Which of 13 point defects in crystals that contain gallium has a substitution energy of 4.526 eV, within a tolerance of 0.200 eV? To answer this, the substitution energy is computed for each candidate in turn with SevenNet-l3i5 in SevenNet.

For each candidate the distance to the site's neighbours is known from prior calculations, as set out below.

| candidate | crystal structure | defect | mean distance to neighbours (Å) |
|---|---|---|---|
| Ga3SbAs2 | I-4m2 | In-doped, cell of 30 atoms | 2.6719 |
| GaInSbAs | P3m1 | Hg-doped, cell of 36 atoms | 2.7567 |
| GaInTe2 | I4/mcm | Pb-doped, cell of 32 atoms | 3.5595 |
| InGaZnO4 | R3m | N-doped, cell of 28 atoms | 1.9991 |
| Ga3InO6 | Cm | P-doped, cell of 30 atoms | 2.2839 |
| Al4Ga2Sb5As | P3m1 | Si-doped, cell of 48 atoms | 2.6159 |
| GaAs | wurtzite | Ni-doped, cell of 36 atoms | 2.3039 |
| ScGa2N3 | P6_3mc | As-doped, cell of 48 atoms | 2.4109 |
| GaTeCl | – | Si-doped, sheet, cell of 36 atoms | 2.0711 |
| GaCuHg2Te4 | I-4 | Mg-doped, cell of 40 atoms | 2.8062 |
| GaCuHg2Se4 | I-4 | Ni-doped, cell of 40 atoms | 2.3193 |
| GaIn3N4 | P3m1 | O-doped, cell of 32 atoms | 2.2463 |
| YGa2 | P6/mmm | Al-doped, cell of 24 atoms | 2.4175 |

For point defects in crystals that contain gallium, the substitution energy has been found in most cases to decrease as the distance to the site's neighbours increases, which informs the selection of the next candidate. The search begins with Ni-doped GaAs, for which the calculation gives 1.168 eV. Because this value is below the target, the next calculation concerns N-doped InGaZnO4, whose distance to the site's neighbours is smaller, at 1.9991 Å. It returns 4.337 eV. With this value the search is complete, as this crystal meets the requirement.